**The change in volume per atom as a selection criterion for gallium-doped crystals**

Out of 10 gallium-doped crystals we seek one whose change in volume per atom is 0.66 % to within 0.10 %, computing the change in volume per atom for one candidate at a time with PET-OMat-S in UPET 0.3.1. The table below summarises the distance to the site's neighbours for each candidate, taken from earlier calculations.

| candidate | crystal structure | defect | mean distance to neighbours (Å) |
|---|---|---|---|
| Si3Ge5 | Pmm2 | Ga-doped, cell of 32 atoms | 2.456 |
| Si5GeC4 | Imm2 | Ga-doped, cell of 30 atoms | 2.031 |
| Ge7Sn | R3m | Ga-doped, cell of 32 atoms | 2.466 |
| Y2Si2O7 | C2/m | Ga-doped, cell of 33 atoms | 1.834 |
| Hf2SiSnO8 | I-4m2 | Ga-doped, cell of 48 atoms | 1.852 |
| Ge9Sn | R3m | Ga-doped, cell of 40 atoms | 2.462 |
| SiGe3 | P3m1 | Ga-doped, cell of 32 atoms | 2.432 |
| NiSiAs | half-Heusler | Ga-doped, cell of 24 atoms | 2.525 |
| Ni2SiO4 | spinel | Ga-doped, cell of 28 atoms | 1.880 |
| HgCdTe2 | P-4m2 | Ga-doped, cell of 32 atoms | 2.716 |

Among gallium-doped crystals, a larger distance to the site's neighbours has mostly gone together with a smaller change in volume per atom in earlier results. The search uses this as a guide.

1. The first run is for Ga-doped HgCdTe2 and gives -0.60 %.
2. The value is too low, so the search turns to a smaller distance to the site's neighbours: Ga-doped SiGe3, at 2.432 Å, gives 0.20 %.
3. Because the last result falls short of the target, Ga-doped Si5GeC4 is taken next for its smaller distance to the site's neighbours of 2.031 Å. Its result is 0.98 %.

The search ends here without a match. From the results so far and the rule that guided the search, the wanted crystal should have a distance to the site's neighbours between 2.031 Å and 2.432 Å, but none of the untried candidates falls in that range. The closest result was that of Ga-doped Si5GeC4, with 0.98 %.